### Finding a target static permittivity among crystals that contain cadmium

Among 10 crystals that contain cadmium, we looked for one with a static permittivity of 7.91, within 0.30. The static permittivity was calculated with LDA in VASP 6.6.1, candidate by candidate. The band gap of every candidate was already known from earlier calculations. Here they are.

| candidate | structure | band gap (eV) |
|---|---|---|
| Mg4CdO5 | Immm | 2.447 |
| K2CdSe2O6 | R-3m | 3.982 |
| CsCdF3 | cubic perovskite | 3.174 |
| SrCdO2 | R-3m | 1.791 |
| CdF2 | fluorite | 2.988 |
| CaCdSi2O6 | C2/c | 3.600 |
| Ca2CdO3 | P-3m1 | 2.578 |
| Al2CdTe4 | I-4 | 1.597 |
| Rb2CdSe2O6 | R-3m | 4.003 |
| Cs2CdSe2O6 | R-3m | 3.885 |

We relied on a trend seen in crystals that contain cadmium. Where the band gap was larger, the static permittivity was mostly lower. The next candidate was picked on that basis.

SrCdO2 was calculated first. The static permittivity was 16.50.

Too high. The next candidate needed a larger band gap. K2CdSe2O6 had 3.982 eV and gave 9.13.

That was too high. So a crystal with a larger band gap came next: Rb2CdSe2O6, with 4.003 eV. It gave 8.06.

This crystal met the target of 7.91. The search ended.